Which of the 8 crystals that contain phosphorus reaches a longitudinal speed of sound of 5.3 km/s, within 0.1 km/s? We answer this by calculating candidates one at a time with LDA in VASP 6.6.1. Previous calculations supply the volume per atom of each candidate. They are summarised in the following table.

| candidate | structure | volume per atom (Å³) |
|---|---|---|
| Ga3As2P | Imm2 | 21.22 |
| Ga4Sb2AsP | I-4 | 24.03 |
| Al3As2P | Imm2 | 21.68 |
| GaBP2 | R3m | 15.34 |
| Al3SbAsP | Imm2 | 23.59 |
| GaB2PN2 | I-4m2 | 9.35 |
| B3SbAsP | P3m1 | 14.10 |
| WP | WC type | 14.14 |

We let earlier results guide the search. For crystals that contain phosphorus, those with a larger volume per atom have mostly shown a lower longitudinal speed of sound. The search begins with B3SbAsP, with a longitudinal speed of sound of 7.6 km/s. Since the value is too high, we picked Ga3As2P, which has a larger volume per atom of 21.22 Å³. The result is 5.3 km/s. With this value inside the tolerance, the search is complete and this crystal is the answer.